Which share of Sr replaced by Ba gives SrO2 (Cmcm) a lattice parameter a of 5.19 Å, within 0.01 Å, is the question here, and calculations with HSE06 in the unnamed code settle it. Runs are available at 0, 6.25, 12.5 and 25 % and at no other settings.

The first run, at 12.5 %, gives 5.23 Å. We need a second point to find the direction, as the result is too high. At 0 %, the calculation yields 5.14 Å. The linear estimate from the last two runs points to about 6.9 %. We run the nearest available setting, 6.25 %, and obtain 5.19 Å. This is within the tolerance of the target value, so the search ends.